## Finding a target bulk modulus among crystals that contain tellurium

Among 14 crystals that contain tellurium, which one has a bulk modulus of 74.14 GPa (within 2.00 GPa)? We compute candidates singly with PET-OMat-S in UPET 0.3.1. The table below lists the volume per atom for each candidate, taken from earlier calculations.

| candidate | structure | volume per atom (Å³) |
|---|---|---|
| Ni2TeSe | P-3m1 | 16.959 |
| GeSnTeSe | P1 | 29.266 |
| Mg2ZnHg2Te5 | Cm | 34.348 |
| HgTe | zinc blende | 37.075 |
| Ga2In2Te5S | Cm | 34.064 |
| AlAgTeSe | Cc | 28.253 |
| Pb4TeSeS2 | P3m1 | 37.636 |
| Pb4TeSe2S | R3m | 30.536 |
| Ba2HfTe4 | I4/mmm | 38.945 |
| Zn8TeSe7 | R3m | 24.348 |
| Fe3Te4 | C2/m | 19.948 |
| In2Te5 | I4/m | 36.887 |
| Cd5Te4Se | R3m | 35.023 |
| MgCd2Te2S | Imm2 | 31.695 |

Among crystals that contain tellurium, a larger volume per atom mostly goes with a lower bulk modulus, according to earlier results. This guides our choice of candidates.

The first candidate is Mg2ZnHg2Te5, and its bulk modulus comes out as 34.99 GPa. The value lies below the target, so the next candidate has a smaller volume per atom: Zn8TeSe7 at 24.348 Å³, giving 53.68 GPa. That is too low, so we take a crystal with a smaller volume per atom: Ni2TeSe, with 16.959 Å³. It gives 101.41 GPa. A straight line through the last two results places the target at a volume per atom of about 21.181 Å³. Among the remaining candidates, Fe3Te4 comes nearest, with 19.948 Å³, and gives 73.02 GPa. With this the target 74.14 GPa is reached, and this crystal is our answer. The search uses four runs.